We have 12 crystals of three elements and want the one whose Debye temperature is 377.73 K, within 10.00 K. Each candidate gets its own LDA calculation in SIESTA, one after another. Earlier calculations provide the mean nearest-neighbour distance for all of the candidates, collected in this table:

| candidate | mean nearest-neighbour distance (Å) |
|---|---|
| SrMg2Bi2 (P-3m1) | 2.999 |
| CsCd4P3 (R-3m) | 2.673 |
| ScInO3 (R3c) | 2.056 |
| LiAlAu2 (Heusler) | 2.660 |
| LiNbO3 (P4/mbm) | 2.035 |
| MgZnO2 (P3m1) | 1.955 |
| Ge2SeS (P4/mmm) | 2.739 |
| InAlSb2 (R3m) | 2.685 |
| KCoF3 (cubic perovskite) | 2.143 |
| CaNbO3 (cubic perovskite) | 2.142 |
| LiSc2Co (Heusler) | 2.704 |
| ScNiP (half-Heusler) | 2.410 |

Among earlier results for crystals of three elements, those with a larger mean nearest-neighbour distance mostly have a lower Debye temperature, so that is what guides the choice here. We start with ScNiP, and its Debye temperature comes out as 556.20 K. The value lies above the target. A crystal with a larger mean nearest-neighbour distance should help, so Ge2SeS (2.739 Å) is next, giving 382.78 K. That settles it: this crystal is the one we were looking for.